The target is an electron affinity of 1.883 eV, within 0.100 eV. There are 10 films that contain carbon to choose from. Each is calculated in turn with PBEsol in GPAW. For each candidate, earlier calculations provide the band gap. These values are given in the table.

```
candidate      crystal structure                    film  band gap (eV)
RbAsC2N2(100)                  –  9 Å, As at the surface           2.30
In2CO(11-20)               P-6m2                   3.9 Å           0.21
Si2Ge3C(010)                  Cm                   3.6 Å           0.73
Si5C(100)                  I-4m2         3.6 Å, H-capped           0.83
Ge2SnC3(010)                Imm2        20.0 Å, H-capped           1.44
LaLuCO(11-20)                R3m                   7.1 Å           0.70
CdSiCS(11-20)               P3m1                   8.3 Å           0.63
CsCNO(100)                  Pnma                   3.9 Å           4.56
SiSnC2(11-20)                R3m                  10.0 Å           0.40
VAlC2(11-20)              P6_3mc                   4.9 Å           0.41
```

Earlier results for films that contain carbon show a trend. Those with a larger band gap mostly have a smaller electron affinity. We use this to guide the choice. For Si2Ge3C(010), the first candidate, the calculated electron affinity is 4.208 eV. This is too high, so the next candidate has a larger band gap: RbAsC2N2(100), with 2.30 eV. It gives 2.397 eV. Since the value is too high, we move to a larger band gap. The candidate is CsCNO(100) (4.56 eV), which gives 1.338 eV. The search ends without a match. From the results so far and the search rule, the wanted crystal should have a band gap between 2.30 eV and 4.56 eV. No untried candidate lies in that range. The closest result was that of RbAsC2N2(100), at 2.397 eV.